## Finding the biaxial strain in the (110) plane that gives Ag (fcc) a prescribed strain normal to the plane

The strain normal to the plane of Ag (fcc) is to be brought to −0.7 %, with a tolerance of 0.1 %, by varying the biaxial strain in the (110) plane. All values are obtained from r2SCAN calculations in the unnamed code. Calculations can be carried out at the following settings only: -1.5, -0.75, +0.75 and +1.5 %.

At +1.5 %, the calculation yields −1.4 %.

The next setting is fixed by the observation that a crystal that is stretched in a plane usually gets thinner across it. As the present value is too low, the run is made at +0.75 %. It gives −0.8 %. Since this lies within the tolerance, no further run is needed.